A minimum direct gap of 3.117 eV, within 0.080 eV, is sought among 8 crystals that contain tungsten. For this purpose, the candidates are calculated individually with VASP 6.6.1 at the optB86b-vdW level. The formation energy of each candidate, known from earlier calculations, is listed in the following table.

```
candidate   structure  formation energy (eV/atom)
Ga3In3WO12         R3                     -1.9342
WMoSe2S2        P-6m2                     -0.7934
Sc3Ga3WO12         R3                     -2.7627
WTe2         P6_3/mmc                     -0.0541
Al3Ga3WO12         R3                     -2.4953
WSe2         P6_3/mmc                     -0.5534
WMoTe2S2         P3m1                     -0.5129
WMoS4           P-3m1                     -1.0219
```

For crystals that contain tungsten, a higher formation energy has been found in earlier results to go mostly with a smaller minimum direct gap, and the selection was guided accordingly.

A first calculation is performed for Ga3In3WO12 and yields a minimum direct gap of 2.279 eV. As the value falls short of the target, a candidate with a lower formation energy is chosen, namely Sc3Ga3WO12 (-2.7627 eV/atom), which yields 3.314 eV. From a linear estimate, a formation energy of about -2.6050 eV/atom is expected to give the target. The calculation is therefore performed for Al3Ga3WO12 (-2.4953 eV/atom), the closest remaining candidate, giving 3.094 eV. This is within the tolerance of the target, 3.117 eV, and this crystal is therefore identified as the one sought. The search ended after three runs.